## Selecting a crystal by band gap among crystals that contain silicon

The aim is to find, among 13 crystals that contain silicon, one with a band gap of 0.571 eV, within 0.090 eV. Candidates are calculated one at a time with PW91 in ABINIT. The crystal structures had been relaxed with PBE before these calculations.

The mean atomic mass of each candidate is already known and is listed below.

```
candidate    structure  mean atomic mass (u)
SiGeSn2O8         Immm                  38.8
SiC7              Amm2                  14.0
TaSi2C3           P3m1                  45.5
Y2Si2O7           C2/m                  31.5
Si7SnC8           P3m1                  25.7
SiC           wurtzite                  20.0
SiC             P6_3mc                  20.0
ZrPtSi            Pnma                 104.8
Si4Ge             Imma                  37.0
SiC          NiAs type                  20.0
SiC        zinc blende                  20.0
Ir2Si3           P-3m1                  93.7
TiSi2             Fddd                  34.7
```

Earlier results for crystals that contain silicon show that those with a higher mean atomic mass mostly have a smaller band gap, and this guides the choice. For the first candidate, SiC (zinc blende), the result is 1.415 eV. Too high. Next comes Si4Ge, whose mean atomic mass is higher at 37.0 u, and it gives 0.510 eV. This matches the target of 0.571 eV within the tolerance, and after two runs the crystal sought has been found.